# Finding a target density in crystals that contain nitrogen

We search 9 crystals that contain nitrogen for one with a density of 6.18 g/cm³, within 0.30 g/cm³. Each candidate is calculated separately with PBE in the unnamed code.

The mean atomic mass of each candidate is already known:

| candidate | mean atomic mass (u) |
|---|---|
| HfN (WC type) | 96.25 |
| MgSi4N2 (Immm) | 23.52 |
| Na3N2 (P6/mmm) | 19.40 |
| BN (zinc blende) | 12.41 |
| Si4N (P6/mmm) | 25.27 |
| Zr3ZnN2 (P6/mmm) | 61.18 |
| ZnGe2N (P6/mmm) | 56.16 |
| Hf3Ti2N5 (R-3m) | 70.12 |
| MgAuC2N2 (C2/m) | 45.55 |

Among crystals that contain nitrogen, mean atomic mass and density mostly rise together: a higher mean atomic mass tends to mean a higher density. This guides our choice.

First candidate: Si4N, with 2.68 g/cm³. Below target. MgAuC2N2 has a higher mean atomic mass, 45.55 u, and gives 5.11 g/cm³. From the last two results, a straight line gives about 54.48 u for the mean atomic mass. We take ZnGe2N (56.16 u) and get 5.17 g/cm³. This is too low, so we pick a crystal with a higher mean atomic mass: Zr3ZnN2, at 61.18 u. It gives 6.37 g/cm³. That matches 6.18 g/cm³. The search ends after four runs.